Finding a wanted maximum zone-centre phonon frequency without LO shift among crystals that contain lanthanum

Using PBEsol in VASP 6.6.1, I calculate the maximum zone-centre phonon frequency without LO shift of one candidate at a time until one of 13 crystals that contain lanthanum reaches 835.90 cm⁻¹, within 30.00 cm⁻¹.

As a guide, here is the known mean atomic mass of each candidate.

```
candidate            mean atomic mass (u)
LaAlS3 (I-4m2)                      52.41
LaHfNO2 (Pmma)                      72.68
LaPd (Cmcm)                        122.66
LaCuSO (P4/nmm)                     62.63
LaCd2SbO6 (R-3)                     58.15
LaTlS2 (R-3m)                      101.85
LaSi2 (I4_1/amd)                    65.03
LaIr2 (cubic Laves)                174.45
LaAl2 (cubic Laves)                 64.29
NaLaTe2 (R-3m)                     104.27
LaNi2 (P6/mmm)                      85.43
LaTlSe2 (R-3m)                     125.31
LaScAl2O6 (Fm-3m)                   33.38
```

Earlier results on crystals that contain lanthanum link a higher mean atomic mass to a lower maximum zone-centre phonon frequency without LO shift in most cases, and I rely on that when picking candidates.

The first candidate is LaCuSO. Its maximum zone-centre phonon frequency without LO shift comes out as 464.32 cm⁻¹.

To bring the value up, I go to a crystal with a lower mean atomic mass: LaScAl2O6 (33.38 u). It gives 844.97 cm⁻¹.

This crystal meets the requirement, so no further candidates need to be checked.